## Screening aluminium-doped crystals for a target maximum gap near the Fermi level

Which of 11 aluminium-doped crystals has a maximum gap near the Fermi level of 0.435 eV, within 0.060 eV? I calculate the maximum gap near the Fermi level candidate by candidate with rev-vdW-DF2 in VASP. The table below lists the distance to the site's neighbours of each candidate, taken from earlier calculations.

| candidate | crystal structure | defect | mean distance to neighbours (Å) |
|---|---|---|---|
| GeSb2S4 | R3m | Al-doped, cell of 28 atoms | 2.2345 |
| ZrSnSe3S | P3m1 | Al-doped, cell of 24 atoms | 2.5976 |
| Ga3InSe3S | P3m1 | Al-doped, cell of 32 atoms | 2.4346 |
| GeSiC2 | P-6m2 | Al-doped, cell of 36 atoms | 1.9046 |
| SiC | P-6m2 | Al-doped, cell of 36 atoms | 1.8811 |
| GeBi2Te4 | R-3m | Al-doped, cell of 28 atoms | 2.9382 |
| SnPbTe2 | Amm2 | Al-doped, cell of 24 atoms | 2.8274 |
| BN | P-6m2 | Al-doped, cell of 36 atoms | 1.7542 |
| Ge2SeS | Pmn2_1 | Al-doped, cell of 32 atoms | 2.3003 |
| SnCl2 | Pnma | Al-doped, cell of 24 atoms | 2.8005 |
| WMoS4 | P-6m2 | Al-doped, +1.6% biaxial strain in the (0001) plane, cell of 24 atoms | 2.4140 |

I guide the choice by a trend seen in earlier results for aluminium-doped crystals: those with a larger distance to the site's neighbours mostly have a smaller maximum gap near the Fermi level. My first calculation is for Al-doped SiC. It gives 1.314 eV. The last value is too high. I continue with Al-doped GeSb2S4, whose distance to the site's neighbours of 2.2345 Å is larger, and get 0.433 eV. The result is close enough to 0.435 eV, so this crystal is my answer.